## Finding the strain along [001] under uniaxial stress at which GaInN2 (Cm) attains a chosen density

This section concerns the strain along [001] under uniaxial stress needed for the density of GaInN2 (Cm) to reach 6.67 g/cm³, within a tolerance of 0.01 g/cm³. I ran PBEsol calculations in VASP 6.6.1 at successive settings. Calculations can be carried out only at the following settings: -4.5, -3, -1.5 and 0 %.

I started the search at 0 %, which gave 6.62 g/cm³. The value obtained so far was too low. Since stretching a crystal usually lowers its density, I chose -3 % as the next setting, which gave 6.70 g/cm³.

The last two runs, joined by a straight line, point to about -1.9 %. At -1.5 %, the closest available setting, I obtained 6.66 g/cm³. This lies within the tolerance around the target of 6.67 g/cm³, so I ended the search after three runs.

The complete sequence of runs described above is listed in the following table.

| strain (%) | density (g/cm³) |
|---|---|
| 0 | 6.62 |
| -3 | 6.70 |
| -1.5 | 6.66 |